Biaxial strain in the (0001) plane as a control on the mean nearest-neighbour distance of Ba3CaRu2O9 (P-3m1)

Our target is a mean nearest-neighbour distance of 2.128 Å for Ba3CaRu2O9 (P-3m1), within 0.001 Å. We vary the biaxial strain in the (0001) plane and calculate each setting with PBEsol in Quantum ESPRESSO. The answer has to come from a fixed set of settings, because runs are possible only at -2, -1, 0, +1 and +2 %.

The first run, at 0 %, gives 2.136 Å. The value so far is too high. Since stretching a crystal usually moves its atoms apart, we move to -2 %, which gives 2.118 Å. A straight line through the last two runs reaches the target at about -0.9 %. The nearest available setting is -1 %, which gives 2.127 Å. This result meets the target within the tolerance, and the search ends.